### Searching among films that contain zinc for a crystal with a chosen electron affinity

The aim is to find which of 12 films that contain zinc has an electron affinity of 3.83 eV, within 0.05 eV, calculating one candidate at a time with PBE in Quantum ESPRESSO.

From earlier calculations, mean nearest-neighbour distance is already known for each candidate:

| candidate | crystal structure | film | mean nearest-neighbour distance (Å) |
|---|---|---|---|
| ZnGeO3(11-20) | R3c | 5.1 Å | 1.87 |
| Zn4CdTe5(100) | I-4m2 | 6.6 Å | 2.66 |
| Zn5TeSe4(100) | I-4m2 | 6.2 Å | 2.46 |
| Zn5Se3S2(100) | I-4m2 | 6.0 Å | 2.36 |
| CdZnS2(11-20) | R3m | 6.0 Å | 2.36 |
| ZnGeN2(010) | Pna2_1 | 6.5 Å | 1.86 |
| ZnCdO2(010) | Cm | 5.1 Å | 1.98 |
| Zn2CdHgS4(11-20) | P3m1 | 10.0 Å | 2.39 |
| Zn5TeSe2S2(100) | I-4m2 | 6.1 Å | 2.40 |
| Zn3CdO4(11-20) | P3m1 | 8.4 Å | 1.98 |
| InGaZnO4(11-20) | R3m | 6.7 Å | 1.96 |
| Zn3Te2S(010) | Cm | 12.6 Å | 2.46 |

For films that contain zinc, earlier results indicate that electron affinity mostly falls where mean nearest-neighbour distance is larger. The search uses this to pick candidates.

The first candidate is InGaZnO4(11-20), with an electron affinity of 4.82 eV. Too high. Next is Zn5TeSe4(100), whose mean nearest-neighbour distance of 2.46 Å is larger, with a result of 3.79 eV. With this result the crystal that was looked for has been found.